The aim was to find which of 9 crystals of space group C2 that contain tungsten had a shear modulus of 99.08 GPa, within 2.00 GPa. The shear modulus was calculated with PET-OMat-S in UPET 0.3.1, one candidate at a time. The formation energy of each candidate was known from earlier calculations and is listed in the table below.

| candidate | formation energy (eV/atom) |
|---|---|
| TaWSi2Ge2 | -0.16 |
| TaAl2W3Mo2 | -0.11 |
| Ta2W2MoN5 | -0.66 |
| HfWSi2Ge2 | -0.23 |
| Ti2TaAl2W3 | -0.14 |
| W2MoSi4Ge2 | -0.16 |
| Pd5Pt3W4 | -0.21 |
| ZrWSi2Ge2 | -0.27 |
| W2Mo4Si3 | 0.35 |

In earlier results for crystals of space group C2 that contain tungsten, those with a higher formation energy had mostly shown a lower shear modulus. The candidates were selected on this basis. The first candidate, TaWSi2Ge2, gave a shear modulus of 96.48 GPa. This was too low, so a crystal with a lower formation energy came next: Pd5Pt3W4, with -0.21 eV/atom. It gave 99.60 GPa. This crystal met the tolerance, and the search stopped after two runs.